Target: a volume per atom of 14.51 Å³ for YNbBe2Si2 (P-3m1), within 0.04 Å³. The setting varied is biaxial strain in the (0001) plane, and the volume per atom is calculated with MACE-MPA-0 using MACE. Only the following settings can be checked: -2, -1, 0, +1 and +2 %.

At 0 %, the starting point, the result is 14.91 Å³.

The value so far is too high. Since stretching a crystal usually gives it more volume, the next run moves to -2 %, which gives 14.52 Å³. That is within tolerance of the target, so the search stops here.